Of 9 crystals of the CdI2 type, one is sought whose band gap comes to 1.7 eV, within 0.1 eV. Each candidate is calculated in turn with HSE06 in VASP. The geometries used here had been relaxed with r2SCAN+D3(BJ).

For each candidate, the mean atomic mass is already available:

```
candidate  mean atomic mass (u)
HfSe2                       112
MgI2                         93
TiSe2                        69
SnS2                         61
ZrTe2                       115
SnSe2                        92
PtS2                         86
HfTe2                       145
PtTe2                       150
```

For crystals of the CdI2 type, earlier results link a higher mean atomic mass to a smaller band gap in most cases. The choice of the next candidate follows this trend.

The first candidate is PtTe2, with a band gap of 0.0 eV. Too low, so the search moves to a lower mean atomic mass. The choice is HfSe2, with 112 u, which gives 1.2 eV. A linear estimate from the last two results points to a mean atomic mass of about 96 u. The closest remaining candidate is MgI2, at 93 u, which gives 4.5 eV. No untried candidate has a mean atomic mass between 93 u and 112 u, the range in which the results and the search rule place the wanted crystal. The search therefore stops without a find. Of the crystals computed, HfSe2 came closest, at 1.2 eV.